At what pressure does the band gap of Mo2TeSe2S (P3m1) come to 0.34 eV, within 0.02 eV? Calculations with rSCAN in VASP 6.6.1 answer this. For the geometry, we relied on structures that had already been relaxed with PBE+D3(BJ). The available settings are limited to 0, 2, 4, 6 and 8 GPa.

At 0 GPa, the first calculation yields 0.48 eV. The first run already used a setting at one end of the range, and its result came out too high. That leaves only the settings on one side, so the next run uses 2 GPa, which gives 0.45 eV. A straight line through the last two runs reaches the target at about 9.3 GPa. The nearest setting available is 8 GPa, which gives 0.17 eV. A linear estimate from the last two runs points to about 4.4 GPa. The nearest setting we can use is 4 GPa, and it gives 0.35 eV. This is close enough to the target, and no further runs are needed.